## Adjusting biaxial strain in the (0001) plane to reach a target minimum direct gap for BN (P6_3/mmc)

I want the biaxial strain in the (0001) plane that brings the minimum direct gap of BN (P6_3/mmc) to 4.265 eV, within 0.020 eV, and I find it through r2SCAN calculations in VASP. The geometries come from a prior relaxation carried out with rVV10. In this workflow I am limited to the settings 0, +1.2, +2.4 and +3.6 %.

I start at +2.4 %, which gives 4.047 eV. The value is below the target. With a single run I cannot tell which direction raises it, so I try +3.6 % next and get 3.943 eV. The straight line through the last two results crosses the target at about -0.1 %. At the nearest setting, 0 %, I get 4.255 eV. The search is complete after three runs, as the result falls within the tolerance.